We want a crystal with a formation energy of −0.4301 eV/atom, within 0.0900 eV/atom, from a list of 11 crystals of space group Pm. Method: PBEsol, program: VASP, one candidate per run. The table below gives the mean nearest-neighbour distance of each candidate, taken from earlier calculations.

```
candidate     mean nearest-neighbour distance (Å)
ZrTaSiGe                                     2.59
Al5CoNi2CuIr                                 2.48
WGeO5                                        1.85
BaSrTi2O6                                    2.06
Zr5HfC2N4                                    2.28
Co2NiPtSi4                                   2.28
ZrSi5Ge4C2                                   2.13
Al6GaSbN8                                    1.91
Zr2SiGeO8                                    1.90
Au3Pd5Sn8                                    2.73
Ni3PdSiGe3                                   2.34
```

The choice is guided by earlier results for crystals of space group Pm, where a larger mean nearest-neighbour distance mostly came with a higher formation energy. The first run is Al5CoNi2CuIr, giving −0.6313 eV/atom. That falls short. Trying a larger mean nearest-neighbour distance with ZrTaSiGe (2.59 Å) gives −0.6023 eV/atom. Too low, so we chose Au3Pd5Sn8, with a larger mean nearest-neighbour distance of 2.73 Å. It gives −0.4238 eV/atom. This one fits −0.4301 eV/atom within the tolerance, so the search ends here after three runs.